PBEsol calculations in GPAW 26.7.0 locate the biaxial strain in the (001) plane that gives MnCo7 (P4/mmm) a net spin moment per atom of 1.379 μB, within 0.009 μB. We can run calculations only at -2.4, -1.2, 0, +1.2 and +2.4 %.

We start at 0 % and obtain 1.346 μB. Too low. Since one point does not fix the direction, a second run at +1.2 % follows and yields 1.378 μB. The result lies within the tolerance, which ends the search after two runs.